## A survey of films with (010) faces for a target electron affinity

Which of 8 films with (010) faces attains an electron affinity of 2.5 eV, within a tolerance of 0.1 eV? Candidates are calculated in turn, at the LDA level in SIESTA. The crystal structures had previously been relaxed with HSE06. For each candidate the band gap has been computed before, and the results are set out here.

```
candidate        crystal structure    film  band gap (eV)
SnPb4TeSe4(010)                R3m   6.5 Å           0.62
SrN6(010)                     Fddd  11.5 Å           3.44
SrCa4O5(010)                  C2/m   3.4 Å           2.96
Mg2CdSe3(010)                   Cc  12.7 Å           2.12
Al2BAs3(010)                  Imm2  22.8 Å           0.66
Li3AlGa2O6(010)                 Cm   9.2 Å           1.88
Ga2O3(010)                    Pbcn   5.0 Å           1.25
CaAl2O4(010)                P2_1/m   7.5 Å           4.26
```

The choice is guided by earlier results for films with (010) faces, in which the electron affinity is mostly smaller where the band gap is larger.

For Mg2CdSe3(010), the first crystal calculated, the electron affinity is 4.2 eV. The value lies above the target, and SrN6(010), whose band gap of 3.44 eV is larger, is tried next. The result is 2.5 eV. This crystal therefore meets the requirement, and the search is complete.